I ask at which thickness of a film with (11-20) faces the ionisation energy of Zn3BeSeS3 (R3m) reaches 6.21 eV, within 0.02 eV, and answer it with PBEsol calculations in VASP. Only the settings 3.8, 5.6, 7.5 and 9.4 Å are open to calculation.

At 5.6 Å the result is 6.02 eV.

That is too low, and one run does not show which way to go, so I make a second run at 7.5 Å. It gives 6.01 eV.

Since the last step led away from the target, the next run is at 3.8 Å, on the other side. It gives 6.20 eV.

This is within the tolerance, so I stop here.

I list all runs described above in the order in which I made them.

| thickness (Å) | ionisation energy (eV) |
|---|---|
| 5.6 | 6.02 |
| 7.5 | 6.01 |
| 3.8 | 6.20 |